Finding the pressure that gives ZrPb3O5 (I4/mcm) a chosen minimum direct gap

The task: find the pressure at which ZrPb3O5 (I4/mcm) has a minimum direct gap of 1.59 eV, to within 0.01 eV. We compute with PBEsol in VASP. Only 0, 1.5, 3 and 6 GPa are available as settings for the runs.

The search begins at 0 GPa, which gives 1.66 eV. We start at the end of the available settings, and the value comes out too high. The remaining settings all lie on one side, so we take 3 GPa next and find 1.55 eV. The last two runs, joined by a straight line, reach the target near 1.9 GPa. The run at 1.5 GPa, the nearest setting, returns 1.60 eV. We accept this result, since it falls within the tolerance around the target 1.59 eV. The search ends after three runs.